Among 10 crystals that contain tungsten, a crystal with a formation energy of −0.3559 eV/atom, within 0.0800 eV/atom, is sought. Calculations with r2SCAN+rVV10 in the unnamed plane-wave code are carried out for one candidate after another. Below, the mean atomic mass, already known for every candidate, is listed.

| candidate | structure | mean atomic mass (u) |
|---|---|---|
| WMo2O9 | Cmmm | 43.31 |
| Ag2WSe4 | I-42m | 102.21 |
| Ti2WTe2Se2S2 | P3m1 | 84.09 |
| Li2TiWO6 | P4/m | 34.16 |
| TaWMoS6 | Cm | 72.57 |
| W2Mo2Te7Se | Pm | 127.65 |
| ZrWC2 | P-6m2 | 74.77 |
| TaW | Cmmm | 182.39 |
| WB | I4_1/amd | 97.33 |
| W2N | P-31m | 127.23 |

For crystals that contain tungsten, earlier results indicate that the mean atomic mass and the formation energy mostly rise together. Candidates were therefore chosen on this basis. Ti2WTe2Se2S2 is calculated first. A formation energy of −0.8461 eV/atom is obtained. The last value lies below the target. Moving to a higher mean atomic mass, Ag2WSe4 (102.21 u) is calculated, and −0.2304 eV/atom is obtained. A straight line through the last two results puts the target at a mean atomic mass of about 98.52 u. Of the remaining candidates, WB comes closest (97.33 u), and it gives −0.3912 eV/atom. The target of −0.3559 eV/atom is matched within the tolerance by this crystal, and the search was closed after three runs.